Runs with PBEsol in VASP 6.6.1 are used to find the biaxial strain in the (100) plane that brings the band gap of Al5GaP6 (Cm) to 1.35 eV, within 0.02 eV. The choice is limited to 0, +1, +2 and +3 %, since runs are possible only there.

The search starts at 0 %, which gives 1.45 eV. At the first setting, which lies at one end of those available, the value is too high. It follows that the next candidate is +2 %. This run gives 1.24 eV.

A linear estimate from the last two runs puts the target near +1.0 %. The closest available setting is +1 %, which gives 1.34 eV. At +1 %, with 1.34 eV, the target of 1.35 eV is met after three runs.